**Locating a wanted effective electron mass among crystals that contain lead**

The aim is to identify, among 12 crystals that contain lead, one with an effective electron mass of 0.30 mₑ within 0.03 mₑ, and to this end the candidates are calculated one at a time with PBE in GPAW.

Previous calculations supply the band gap of all candidates considered here, which are listed in the following table.

| candidate | structure | band gap (eV) |
|---|---|---|
| SrSn2PbO6 | Amm2 | 1.4 |
| Si3PbC4 | P3m1 | 0.5 |
| ZrSnPb2O6 | I4/m | 2.3 |
| Cs2GePbCl6 | P4/mmm | 1.4 |
| Si2PbN4 | I-42d | 0.8 |
| PbS | rock salt | 0.4 |
| HfSi2PbN4O2 | P1 | 1.5 |
| CaAl4PbTe8 | P422 | 1.4 |
| WPb2O5 | C2/m | 3.1 |
| Ca3PbF8 | Cmmm | 5.1 |
| Cs2Pb2I3Br3 | Pmm2 | 1.6 |
| NaPbI3 | cubic perovskite | 1.4 |

For crystals that contain lead, earlier results indicate that a larger band gap mostly comes with a larger effective electron mass. This relation is used to direct the search. The search begins with Si2PbN4, whose effective electron mass comes out as 0.26 mₑ. Because the value is below the target, Cs2GePbCl6 is tried next, since its band gap of 1.4 eV is larger. It returns 0.29 mₑ. This crystal is therefore the one that was sought, and the search ends here.